To find the biaxial strain in the (001) plane that gives SiGeSn2O8 (Pmmm) a minimum direct gap of 0.80 eV (within 0.02 eV), we ran a series of PBE+D3 calculations in CP2K 2026.2. Structural relaxation was done separately, with PBEsol, ahead of the calculations reported here. Keep in mind that the calculations are available at -1, 0, +1 and +2 % and at no other settings.

At +2 %, the result is 0.62 eV. Starting from an extreme setting, the first result was too low. Settings on that side are exhausted by definition, so we move inward to 0 %. The result there is 0.94 eV. Fitting a straight line to the last two runs gives about +0.9 %. The nearest available setting, +1 %, yields 0.79 eV. This is acceptably close to the target of 0.80 eV, so the search is complete.

The runs described above are listed here in the order in which they were carried out.

| strain (%) | minimum direct gap (eV) |
|---|---|
| 2 | 0.62 |
| 0 | 0.94 |
| 1 | 0.79 |